Which of 10 films that contain sulfur has an electron affinity of 3.94 eV, within 0.05 eV? The electron affinity is calculated for one candidate at a time with WC in GPAW 26.7.0. The geometries were not optimised in these runs but taken from relaxations performed with r2SCAN.

Earlier calculations provide the band gap for every candidate, as given in the following table.

| candidate | crystal structure | film | band gap (eV) |
|---|---|---|---|
| TiSnS4(110) | Imma | 10.0 Å | 0.849 |
| MgS2(11-20) | R-3m | 9.8 Å | 1.028 |
| GaCuS2(110) | I-42d | 7.5 Å | 1.462 |
| Zn2BeSeS2(11-20) | P3m1 | 5.6 Å | 2.441 |
| Cd3TeSeS(100) | Imm2 | 6.5 Å | 1.206 |
| YTlS2(11-20) | R-3m | 4.0 Å | 2.475 |
| MgBeHgS3(11-20) | P3m1 | 3.9 Å | 2.614 |
| Ag2S3(100) | Fdd2 | 15.0 Å | 0.900 |
| ZnPbS2(11-20) | R3m | 7.8 Å | 1.667 |
| MgHg2S3(11-20) | P3m1 | 8.2 Å | 1.355 |

For films that contain sulfur, previous results indicate that the electron affinity is mostly smaller where the band gap is larger. The choice of candidates is guided accordingly.

1. Calculation begins with MgBeHgS3(11-20), which gives 3.32 eV.
2. The value lies below the target. Moving to a smaller band gap, the next choice is ZnPbS2(11-20) (band gap: 1.667 eV), with the result 3.50 eV.
3. Being too low, the last result points to a smaller band gap. Cd3TeSeS(100), with 1.206 eV, is calculated next and gives 4.17 eV.
4. A linear estimate places the target at a band gap of about 1.364 eV. The closest remaining choice, MgHg2S3(11-20) with 1.355 eV, returns 4.54 eV.
5. MgHg2S3(11-20) does not follow the expected trend: its result lies further from the target. This shows that band gap is not all that counts. The search continues. Since the value exceeds the target, the next candidate has a larger band gap. This is GaCuS2(110) (1.462 eV), which yields 3.92 eV.

This crystal therefore meets the requirement, and the search concludes after five runs.